Of 12 crystals that contain platinum, one is sought whose density is 10.55 g/cm³, within 0.50 g/cm³. Runs use PET-OMat-S in UPET, one candidate after another.

The mean atomic mass of each candidate is already known and is listed below.

```
candidate,mean atomic mass (u)
Al3CuPd3Pt (P4mm),82.35
PdPt3 (Fm-3m),172.91
AgPt4 (C2/m),177.64
NiCu9Pt2 (Cmmm),85.06
DyPtBi (half-Heusler),188.85
Co2NiPtSi8 (R3m),49.69
Sr2LiPt (Cm),94.32
Al4NiPt2Ru (Cmmm),82.23
MnPtF6 (R-3),45.50
Cu3AgPt (Cm),98.72
MnFePdPt (Pmmm),103.07
NiCu6Pt (P4/mmm),79.38
```

Among crystals that contain platinum, a higher mean atomic mass has mostly gone with a higher density in earlier results. The search uses this as a guide, within crystals that contain platinum.

1. Starting with MnFePdPt, the result is 11.90 g/cm³.
2. That is too high, so next comes a crystal with a lower mean atomic mass: NiCu9Pt2, at 85.06 u. It gives 11.37 g/cm³.
3. A straight line through the last two results puts the target at a mean atomic mass of about 57.20 u. Of those left, Co2NiPtSi8 comes nearest (49.69 u) and gives 5.99 g/cm³.
4. Joining the last two points with a straight line gives a mean atomic mass near 79.67 u. NiCu6Pt, with 79.38 u, is nearest among the rest and gives 10.82 g/cm³.

This is the crystal in question, and the search ends.